### Matching a wanted heat capacity at 300 K among crystals that contain oxygen

Which of 13 crystals that contain oxygen has a heat capacity at 300 K of 19.9 J/(K·mol of atoms), within 0.2 J/(K·mol of atoms)? We calculate the heat capacity at 300 K of one candidate at a time with PBEsol in VASP.

Earlier work has calculated the mean nearest-neighbour distance for all candidates. The table lists them.

| candidate | structure | mean nearest-neighbour distance (Å) |
|---|---|---|
| TiO2 | I4_1/amd | 1.93 |
| YIn2Cu3O6 | C2/m | 1.92 |
| CaMgC2O6 | R-3 | 1.48 |
| TiZnO3 | R-3 | 1.90 |
| BPO4 | I-4 | 1.48 |
| MgZnGe2O6 | R3 | 1.90 |
| RbYO2 | R-3m | 2.45 |
| KTcO4 | I4_1/a | 1.89 |
| Ba2TaAlO6 | Fm-3m | 2.15 |
| Ca3CdO4 | Pm-3m | 2.38 |
| KBrO3 | R3m | 1.92 |
| SrWO4 | I4_1/a | 1.92 |
| Mg3ZnO4 | P-43m | 1.97 |

In earlier results for crystals that contain oxygen, candidates whose mean nearest-neighbour distance is larger mostly have a heat capacity at 300 K that is higher. This guides which one the search tries.

First up is MgZnGe2O6, yielding 18.5 J/(K·mol of atoms). Too low. We turn to Mg3ZnO4, whose mean nearest-neighbour distance is larger at 1.97 Å, and obtain 18.7 J/(K·mol of atoms). On a straight line, the target sits at a mean nearest-neighbour distance around 2.39 Å. We pick Ca3CdO4, whose mean nearest-neighbour distance of 2.38 Å comes closest, and obtain 21.8 J/(K·mol of atoms). The last two results, joined by a straight line, suggest a mean nearest-neighbour distance of about 2.13 Å. Among those left, Ba2TaAlO6 (2.15 Å) fits best. Its result is 20.0 J/(K·mol of atoms). This is the crystal the search is after, found after four runs.